To find which of 14 crystals that contain gallium reaches a minimum direct gap of 1.660 eV (within 0.050 eV), I calculated candidates one after the other using PBE0@PBE in GPAW 26.7.0. All structures had been relaxed beforehand with PBE+D3(BJ). For guidance I had the mean atomic mass of all candidates already, as in this table.

```
candidate      structure  mean atomic mass (u)
Al2Ga5InSe8         P3m1                  71.8
Ga2TeSe           P6_3mc                  86.5
GaInSe2             P3m1                  85.6
AlGa2In3Se3S3         Cm                  70.3
Al3Ga5Se8           P3m1                  66.3
Ga2SeS             P-3m1                  62.6
Ga3InTeSe3          P3m1                  86.1
Al3Ga5Te8           P3m1                  90.6
Al3Ga5S8            P3m1                  42.9
Ga2In2Se3S            Cm                  79.8
Al2Ga5InTe8         P3m1                  96.1
AlGaIn2N4           Pmm2                  47.8
Al2Ga5InS8          P3m1                  48.4
GaIn3S4             P3m1                  67.8
```

The guide here was a trend from earlier results for crystals that contain gallium, in which a higher mean atomic mass mostly comes with a smaller minimum direct gap.

The first candidate was AlGaIn2N4, and its minimum direct gap came out as 2.333 eV. With the result too high, GaIn3S4 came next because of its higher mean atomic mass (67.8 u). It gave 2.289 eV. Since the result was too high, I moved to a crystal with a higher mean atomic mass, Ga3InTeSe3 (86.1 u), and got 1.664 eV. Since this is within the tolerance, this crystal is the answer, found after three runs.